## Search over pressure for the wanted density of CaF2 (fluorite)

This part of the work searches over pressure for CaF2 (fluorite) until its density matches 3.63 g/cm³ to within 0.02 g/cm³, using LAK calculations in VASP 6.6.1. We can carry out the calculations at 0, 4, 8 and 16 GPa, and at no other settings.

We started at 0 GPa and got 3.22 g/cm³.

Our current value is too low, and pressure raises the density. That tells us which side to search, so the next setting was 8 GPa, giving 3.43 g/cm³.

A straight line through the last two runs reaches the target at about 15.6 GPa. The nearest setting we can use is 16 GPa, which gives 3.62 g/cm³.

That result falls inside the tolerance, which completes the search.